What we set out to find was the pressure that brought the change in volume per atom of K2OsBr2Cl4 (Imm2) to −2.93 % within 0.30 %, using PBEsol calculations in VASP. Only the settings 0.5, 1, 1.5 and 2 GPa are admissible for the calculations.

The first run, at 1.5 GPa, gave −6.99 %. That was too low, and from one run we could not tell which way to move, so we ran a second one at 1 GPa. It gave −5.04 %. Joining the last two results with a straight line pointed to about 0.46 GPa for the target. The run at 0.5 GPa, the nearest available setting, gave −2.78 %. That fell inside the tolerance, and we were done after three runs.